Matching a target transverse speed of sound within crystals of space group P6_3/mmc

We calculate the transverse speed of sound of 15 crystals of space group P6_3/mmc one by one with PET-OMAD-S in UPET until one reaches 5.8 km/s within 0.1 km/s. We already know the mean atomic mass of all candidates, as the following table shows.

| candidate | mean atomic mass (u) |
|---|---|
| TiAl3C3 | 24 |
| AlMo3C2 | 56 |
| KAuTe | 121 |
| Sn2CS | 70 |
| ZrBeSi | 43 |
| MgScGe | 47 |
| LiGaC | 30 |
| GaInO3 | 47 |
| KZnP | 45 |
| Li3As | 24 |
| BaAgAs | 107 |
| Nb2SiAs | 72 |
| BaAgSb | 122 |
| BaAgBi | 151 |
| SrMg2 | 45 |

The choice follows a trend from earlier results for crystals of space group P6_3/mmc: where the mean atomic mass is higher, the transverse speed of sound is mostly lower. For BaAgSb, the first candidate, we get 2.0 km/s. Too low. We therefore turn to TiAl3C3, whose mean atomic mass is lower at 24 u, and obtain 5.9 km/s. This is the crystal in question, and the search ends after two runs.